The question was which pressure gave CrB2 (P6/mmm) a Fermi velocity of 2.960 ×10⁵ m/s, within 0.008 ×10⁵ m/s. It was answered with calculations using PBE in VASP. Runs were possible only at the following settings: 0, 4, 8 and 16 GPa.

Starting at 8 GPa, the calculated value was 2.883 ×10⁵ m/s. As the value fell short of the target and one run could not show the direction, a second run was made at 16 GPa. It returned 2.804 ×10⁵ m/s. A linear estimate from the last two runs put the target at about 0.2 GPa, so the next run was made at the nearest available setting, 0 GPa. It gave 2.962 ×10⁵ m/s. The result lay close enough to the target of 2.960 ×10⁵ m/s, so the search stopped here.